At which biaxial strain in the (11-20) plane does the mean nearest-neighbour distance of TaNbCN (P-6) reach 2.1034 Å, within 0.0004 Å? Calculations with PBE in Quantum ESPRESSO answer this question. Only the following settings are available for the runs: -0.75, 0, +0.75 and +1.5 %.

A first run at +1.5 % results in 2.1125 Å. So far the value is too high. Since stretching a crystal usually moves its atoms apart, the next setting lies on the side that corrects this, and 0 % gives 2.1087 Å. The last step went the right way but not far enough, so the next run is at -0.75 %, further on. It gives 2.1035 Å. Since the result falls within the tolerance of the target, the search ends.